This search covers 8 crystals that contain potassium. The target is a minimum direct gap of 2.68 eV, within 0.09 eV, calculated with HSE06@PBE in GPAW 26.7.0 for one candidate at a time. The structures used were those relaxed previously with PBEsol, a separate method. The table below gives the known mean atomic mass of every candidate.

```
candidate	structure	mean atomic mass (u)
K2Al2Sb2O7	P-3m1	37.51
K2NaRhF6	Fm-3m	31.81
K2TeI3Br3	R3m	91.80
K2GaTlBr6	Fm-3m	83.17
KAsO2	R-3m	36.50
K2PdF6	Fm-3m	33.18
K2CaF4	I4/mmm	27.75
KAu3Se2	P-3m1	131.32
```

For crystals that contain potassium, previous results indicate that the minimum direct gap is mostly smaller where the mean atomic mass is higher. Candidates are chosen accordingly. For the first candidate, K2CaF4, the minimum direct gap is found to be 8.21 eV. As the value is above the target, KAu3Se2 is tried next, having a higher mean atomic mass (131.32 u). It yields 2.06 eV. Since the result is too low, K2TeI3Br3 is chosen next for its lower mean atomic mass of 91.80 u. The result is 2.51 eV. By a linear estimate from the last two results, the target corresponds to a mean atomic mass of about 76.87 u. The nearest remaining candidate is K2GaTlBr6, at 83.17 u. It gives 2.64 eV. This matches the target of 2.68 eV within the tolerance, so the search is complete.